## Search over biaxial strain in the (100) plane for a target strain normal to the plane in Sc2Se3 (Pnma)

This section determines the biaxial strain in the (100) plane at which Sc2Se3 (Pnma) has a strain normal to the plane of 1.7 %, within 0.2 %, using PET-OMat-S in UPET. Runs are restricted to -2, -1, +1 and +2 %, and no intermediate settings can be computed.

A first run at +2 % results in -1.5 %. So far the value is too low. Since a crystal that is stretched in a plane usually gets thinner across it, the next setting lies on the side that corrects this, and -1 % gives 0.8 %.

Drawing a straight line through the last two results puts the target near -2.2 %, so the next run is at -2 %. It gives 1.6 %. The target of 1.7 % is met within the tolerance, and no further runs are needed.